The question taken up next concerns MgH2 (rutile): which share of Mg replaced by Ca gives it a lattice parameter a of 4.47 Å, to within 0.03 Å? It is settled by calculations with PBE in CP2K. Calculations are available at 0, 25, 50 and 100 % and at no other settings.

The first run, at 100 %, gives 5.04 Å. The first run was placed at one end of the range of settings, and its result came out too high. Only settings on one side are left to try, so the search moves to 50 %, which gives 4.80 Å. That step was in the right direction, though too short. Going on to 25 % gives 4.63 Å. A straight line through the last two runs reaches the target at about 1 %. The nearest available setting is 0 %, which gives 4.48 Å. The target of 4.47 Å is thereby met within the tolerance, after four runs in all.